**Screening films with (11-20) faces that contain germanium by ionisation energy**

This search asks which of 9 films with (11-20) faces that contain germanium has an ionisation energy of 4.724 eV to within 0.030 eV. Candidates are calculated one by one with LDA, using SIESTA. The crystal structures were relaxed beforehand with PBE. The band gap of each candidate is known from previous calculations and is given in the table.

```
candidate            crystal structure                    film  band gap (eV)
Ge(11-20)                          R-3         7.5 Å, H-capped           0.95
SiGe2Sn(11-20)                     R3m         8.4 Å, H-capped           0.92
Sr3Ge2PbCl12(11-20)                  –  8 Å, Ge at the surface           3.02
Si2Ge3Sn(11-20)                   P3m1         6.2 Å, H-capped           1.34
AuGe2SbTe5(11-20)                 P3m1                   4.2 Å           0.26
SiGe5(11-20)                      P3m1         4.0 Å, H-capped           1.87
Si2Ge5C3(11-20)                    R3m                   6.9 Å           0.17
SiGeSn2(11-20)                    P3m1         4.3 Å, H-capped           2.21
SiGe(11-20)                       P3m1         5.9 Å, H-capped           1.46
```

The choice is guided by a trend seen in earlier results for films with (11-20) faces that contain germanium: a larger band gap mostly means a higher ionisation energy.

The first candidate is SiGe(11-20), and its ionisation energy comes out as 4.809 eV. Since the value is too high, we move to Si2Ge3Sn(11-20), which has a smaller band gap (1.34 eV). The result is 4.795 eV. This is too high, so we go to a crystal with a smaller band gap: Ge(11-20), whose band gap is 0.95 eV. It gives 4.732 eV. The search ends here, since this crystal is the one sought.